One by one, 12 crystals that contain tin can be calculated with PBEsol+D3(BJ) in SIESTA 5.4.2. The question is which of them has a mean nearest-neighbour distance of 2.39 Å, within 0.02 Å. The mean atomic mass of every candidate is already known and listed below.

```
candidate      structure  mean atomic mass (u)
GeSnO4              Cmmm                  42.6
CdCu2SnSe4           I-4                  84.3
Si2GeSnO8             Pm                  31.3
MgSnO3               R32                  38.2
Zn2Cu4GeSnSe8         C2                  75.5
SiSn3              P-4m2                  96.1
SiSnC2             P-4m2                  42.7
GeSn3O8             Immm                  46.4
SrSnO3              Imma                  50.9
SiSn5N8               Pm                  52.4
Si5SnN8               Pm                  26.5
ZnSnO2            P2_1/m                  54.0
```

Earlier results for crystals that contain tin show that those with a higher mean atomic mass mostly have a larger mean nearest-neighbour distance. This guides the choice of the next candidate.

For SrSnO3, the first candidate, the result is 2.15 Å.

The value is below the target, so the next choice is Zn2Cu4GeSnSe8, with a higher mean atomic mass of 75.5 u, and it gives 2.40 Å.

This is the crystal the search was looking for, found after two runs.